A target minimum direct gap among films that contain nitrogen

Calculations with PBEsol in Quantum ESPRESSO 7.5 are used to find which of 14 films that contain nitrogen has a minimum direct gap of 0.7 eV. Candidates are taken one by one, and a deviation of up to 0.1 eV is accepted.

Earlier calculations give the mean nearest-neighbour distance for each candidate, as listed below.

\begin{tabular}{lrrr}
\hline
candidate & crystal structure & film & mean nearest-neighbour distance (Å) \\
\hline
TaNO(110) & P2\_1/c & 3.5 Å & 1.9195 \\
AlB2N3(100) & I-4m2 & 8.1 Å & 1.5876 \\
YScInN3(110) & I4mm & 7.0 Å & 2.2337 \\
AlBN2(010) & Cm & 6.8 Å & 1.5642 \\
In3AsPN(11-20) & P3m1 & 6.0 Å & 2.3403 \\
Hf2AgN3(11-20) & R-3m & 6.5 Å & 2.0232 \\
Y2Sc3N5(010) & Immm & 4.6 Å & 2.1554 \\
Sc3Al2N5(110) & I4/mmm & 4.3 Å & 2.0460 \\
MgSiN2(11-20) & R-3m & 8.5 Å & 1.8486 \\
ZnSiN2(100) & Pna2\_1 & 7.9 Å & 1.7464 \\
GaIn2N3(11-20) & P3m1 & 5.1 Å & 1.9803 \\
ZnGeN2(010) & P2\_1/c & 12.7 Å & 1.8687 \\
Sr2CN2Cl2(100) & C2/m & 9.5 Å & 2.0301 \\
BaSiN2(001) & Cmce & 7.6 Å & 1.9384 \\
\hline
\end{tabular}

The search relies on a trend seen in earlier results for films that contain nitrogen. Those with a larger mean nearest-neighbour distance mostly have a smaller minimum direct gap.

The search starts with TaNO(110), which gives 1.8 eV. Too high. The search moves to a larger mean nearest-neighbour distance and takes YScInN3(110) (2.2337 Å). Its result is 0.9 eV. The last two results, on a straight line, point to a mean nearest-neighbour distance of about 2.3035 Å. Among those left, In3AsPN(11-20) is closest with 2.3403 Å. Its result is 0.7 eV. The result meets the target value 0.7 eV. This crystal is the one sought, found after three runs.